### Search over strain along [0001] under uniaxial stress for a wanted density of Ti2CoNiO6 (R3)

This search looked for the strain along [0001] under uniaxial stress that brought the density of Ti2CoNiO6 (R3) to 5.14 g/cm³, with a tolerance of 0.01 g/cm³, using PBEsol in the unnamed plane-wave code. Calculations could be carried out only at 0, +1.2, +2.4 and +3.6 %.

Starting at 0 %, the calculated value was 5.20 g/cm³. The run left the value too high. As stretching a crystal usually lowers its density, the setting was moved to +1.2 %, and the result was 5.17 g/cm³. A straight line through the last two runs reached the target at about +2.4 %. The nearest setting available was +2.4 %, which gave 5.14 g/cm³. The tolerance was met at this point, and the search ended.